At which pressure does the volume per atom of B2AsN (P-4m2) hit 9.242 Å³, within 0.020 Å³? We find out by running PBEsol calculations in the unnamed code. Keep in mind that the calculations can only be done at 0, 2, 4 and 8 GPa.

The first run, at 0 GPa, gives 9.410 Å³. So far the result is too high. We know that pressure lowers the volume per atom, so that points to 4 GPa as the next setting. It gives 9.236 Å³. The search ends here, since this is within the tolerance. Total: two runs. An interpolation between the runs gives about 3.86 GPa as the setting for exactly 9.242 Å³.